The aim is a band gap of 4.461 eV for CsCl (CsCl type), within 0.005 eV. The thickness of a film with (110) faces required is searched for with PBE+D3(BJ) in GPAW. All calculations were performed on structures relaxed with PBEsol. Calculations are available for 5.7, 11.5, 17.2 and 23 Å only.

The search is started at 17.2 Å, which gives 4.496 eV. The value is too high. Since one run does not show which way to go, a second run is made at 23 Å, giving 4.505 eV.

The last step went the wrong way, so 11.5 Å, on the other side, is tried next. It gives 4.461 eV. The target of 4.461 eV is met within the tolerance, and the search is stopped.

Each run described above is listed in the table, in order of execution.

```
thickness (Å)  band gap (eV)
17.2                   4.496
23                     4.505
11.5                   4.461
```